At what share of In replaced by Al does the maximum zone-centre vibration frequency of InAs (zinc blende) reach 361.97 cm⁻¹, within 3.00 cm⁻¹? Calculations with PBEsol in VASP 6.6.1 are used to answer this. Calculations are available only at 25, 50, 75 and 100 %.

The search begins at 25 %, with a result of 325.91 cm⁻¹.

The value from the first run, at the end of the range, is too low. The search therefore continues on the one remaining side with 75 %, which yields 360.20 cm⁻¹. The target value 361.97 cm⁻¹ is reached within the tolerance, which ends the search.